## A crystal with a chosen density of states at the Fermi level among crystals that contain carbon

To identify which of 11 crystals that contain carbon has a density of states at the Fermi level of 0.130 states/eV per atom within 0.010 states/eV per atom, we calculate the candidates one at a time with r2SCAN in VASP. All crystal structures are relaxed beforehand with PBE.

We list the known mean atomic mass of all candidates below.

```
candidate,structure,mean atomic mass (u)
TaW2MoCN3,P3m1,87
TaCr2MoCN3,P3m1,54
Si7C,P3m1,26
Ti2TaMoCN3,P3m1,53
Ta3NbC4,Pm-3m,85
ScNbC2,R-3m,40
Ni6Sn2C,P-62m,67
Fe4C,Pm-3m,47
TaV2MoCN3,P3m1,54
Si3C,P-4m2,24
Si2C,C2/m,23
```

Earlier results for crystals that contain carbon show that those with a higher mean atomic mass mostly have a higher density of states at the Fermi level, and this trend guides the choice among the candidates.

We start with Ti2TaMoCN3, whose density of states at the Fermi level comes out at 0.333 states/eV per atom. The value exceeds the target, and we choose Si7C, whose mean atomic mass is lower at 26 u. It gives 0.062 states/eV per atom. The last two results place the target at a mean atomic mass of about 33 u on a straight line. Nearest among the remaining crystals is ScNbC2 (40 u), which gave 0.135 states/eV per atom. The result identifies this crystal as the one sought.